# Finding a crystal with a chosen mean nearest-neighbour distance among crystals of space group Cm

Using VASP 6.6.1 with r2SCAN, I determine which of 13 crystals of space group Cm has a mean nearest-neighbour distance of 2.6572 Å, to within 0.0400 Å, by calculating one candidate after another. For every candidate I already have the mean atomic mass:

| candidate | mean atomic mass (u) |
|---|---|
| Bi3SbTe5Se | 146.6 |
| ZrTa3Nb2N3 | 95.8 |
| LaBi3O8 | 74.5 |
| GeSnC2 | 53.8 |
| In4NiAg6Au | 113.5 |
| ZnCd3S4 | 66.4 |
| In3SbAs2 | 102.7 |
| Zn4Se3S | 66.3 |
| AlB3SbN3 | 27.9 |
| Ti4Pb2ClO9F | 47.3 |
| Zn2Cd3HgS6 | 71.7 |
| ZrTi2VO8 | 30.5 |
| Cd3TeSeS | 96.0 |

In earlier results for crystals of space group Cm, the ones with a higher mean atomic mass have mostly shown a larger mean nearest-neighbour distance. This guides which candidate I try next.

The first candidate is In4NiAg6Au, which gives 2.8337 Å.

The last value is too high. I continue with ZrTa3Nb2N3, whose mean atomic mass of 95.8 u is lower, and get 2.1549 Å.

A straight line through the last two results puts the target at a mean atomic mass of about 108.9 u. Among the remaining candidates, In3SbAs2 comes nearest (102.7 u). It gives 2.6754 Å.

This is the crystal sought. The search is complete.